We search 13 crystals of space group Pm that contain germanium for a volume per atom of 12.54 Å³, allowing 0.10 Å³. The candidates are calculated one after another with SevenNet-0, using SevenNet 0.13.0. Below, each candidate is listed with its mean atomic mass, which is known beforehand.

```
candidate     mean atomic mass (u)
Ni4Si3Ge                        49
Co3Ni5Si3Ge5                    57
CoNi3Si2Ge2                     55
Pd2Pt2Si3Ge                     95
GeSn2N4                         52
PdPtSiGe                       101
CoPtSiGe                        89
TiNbSiGe                        60
CoPdSiGe                        67
Ni4Pt4Si7Ge                     80
PdRu3SiGe3                      82
Ni4Pt2Si5Ge                     70
CoNiSiGe                        55
```

Earlier results for crystals of space group Pm that contain germanium show that those with a higher mean atomic mass mostly have a larger volume per atom. This guides the choice.

We begin with PdPtSiGe. Its volume per atom comes out as 16.00 Å³.

The value exceeds the target, which points to a crystal with a lower mean atomic mass. CoNi3Si2Ge2 has 55 u, and its calculation gives 12.73 Å³.

A straight line through the last two results puts the target at a mean atomic mass of about 52 u. Among the remaining candidates, GeSn2N4 comes nearest, with 52 u, and gives 15.72 Å³.

The rule of thumb fails for GeSn2N4, whose result moved away from the target. So the mean atomic mass is not the whole story. We continue the search. Since the value is too high, we choose Ni4Si3Ge, whose mean atomic mass is lower, at 49 u. Its result is 12.56 Å³.

This crystal meets the target of 12.54 Å³ within the tolerance, so it is the one we wanted.